Which of these 12 crystals that contain copper has a maximum zone-centre phonon frequency without LO shift of 214.4 cm⁻¹, within 10.0 cm⁻¹? The maximum zone-centre phonon frequency without LO shift is calculated for one candidate at a time with MACE-MPA-0 in MACE. The mean atomic mass of every candidate is already known and listed below.

```
candidate   structure  mean atomic mass (u)
TiCu2Mo        Pmn2_1                 67.73
Mg2CuAuSi2       F222                 60.88
Zn3CuO4          P3m1                 40.46
Al3Ni2Cu         Cmmm                 43.65
Co2Cu3O5         R-3m                 38.85
CoNiCu2          R-3m                 61.18
Na3CuI4         P-43m                 80.01
Al2CoCu          Cmme                 44.11
CsCuCl2        P4/nmm                 66.84
Al3CoCu3         Imm2                 47.22
InCoCu       P6_3/mmc                 79.10
CuAg             R-3m                 85.71
```

For crystals that contain copper, the mean atomic mass and the maximum zone-centre phonon frequency without LO shift have mostly moved in opposite directions in earlier results. So we pick candidates with that in mind.

We start with Mg2CuAuSi2 and get 309.5 cm⁻¹. That is above the target. A crystal with a higher mean atomic mass should help, so InCoCu (79.10 u) is next, giving 217.7 cm⁻¹. Found it after two runs. The search ends.